Target: a band gap of 1.897 eV for ZnSe (zinc blende), within 0.040 eV. Setting: thickness of a film with (110) faces. Method: PBEsol in Quantum ESPRESSO 7.5. Calculations are available only at 4, 8, 12 and 15.9 Å.

The search begins at 4 Å, with a result of 2.425 eV. The search began at an end of the available settings. That result exceeds the target. The next candidate is 12 Å, on the only side left. It yields 1.701 eV.

The target lies between the results at 4 Å and 12 Å. The next run, at 8 Å, gives 1.897 eV. It matches the target of 1.897 eV within the tolerance. No further runs are needed.